To find which of 12 crystals that contain oxygen reaches a minimum direct gap of 1.12 eV (within 0.20 eV), I ran PBE+D3 in GPAW 26.7.0 on one candidate after another. The crystal structures come from a prior PBE relaxation.

The table below gives the known mean atomic mass of each candidate.

```
candidate          mean atomic mass (u)
Mg4SiSnO8 (P2/m)                  26.57
MgZnAl4O8 (F-43m)                 23.26
MgSO4 (Cmcm)                      20.06
ZnGa4CdO8 (C2/m)                  41.76
Mg2Zn3CdO6 (P3m1)                 37.76
BaSnP2O8 (C2/m)                   37.16
SiO2 (I-4)                        20.03
Si2GeO6 (C222)                    24.98
CsLuS2O8 (C2/m)                   41.67
SnO2 (Pbcn)                       50.24
Si3GeO8 (P2/m)                    23.74
In2O3 (R-3c)                      55.53
```

I chose the next candidate using a trend from earlier results: for crystals that contain oxygen, a higher mean atomic mass mostly means a smaller minimum direct gap. I started with SnO2, which gives 0.78 eV. The value is too low, so ZnGa4CdO8 is tried next for its lower mean atomic mass of 41.76 u. It gives 0.73 eV. That result for ZnGa4CdO8 goes against the trend, so the mean atomic mass alone doesn't decide it. I continued from this point. To bring the value up, Mg2Zn3CdO6 is chosen for its lower mean atomic mass (37.76 u). Result: 1.21 eV. That matches 1.12 eV, so this is the crystal I was after, found in three runs.